To find out at which biaxial strain in the (0001) plane the in-plane stress of FeRuBi2O6 (R3) equals −2.4 GPa to within 0.5 GPa, a series of PBEsol calculations was run in VASP. Only the settings -2, -1, +1 and +2 % were available for the runs.

Starting at −2 %, the calculation returns −4.3 GPa.

It is known that more stretching needs more tensile stress. As the current value was too low, this pointed towards +1 %, and that run returned 2.4 GPa.

The last two runs give a straight line that meets the target at roughly −1.1 %, and the run at the closest available setting, −1 %, gives −2.2 GPa.

This value is sufficiently close to the target, and so no further runs were needed.